For GaIn3Te2Se2 (C2), the volume per atom should reach 27.02 Å³, give or take 0.20 Å³. The setting varied is the share of In replaced by Al, and each run uses PBEsol in VASP 6.6.1. Runs are available only at the following settings: 0, 33.3, 66.7 and 100 %.

The first run, at 0 %, gives 27.74 Å³.

A first run at the edge of the range gave too high a value. There is nothing further out to try, so the search moves inward to 33.3 %, which yields 26.90 Å³. The result lies within the tolerance, and the search is finished.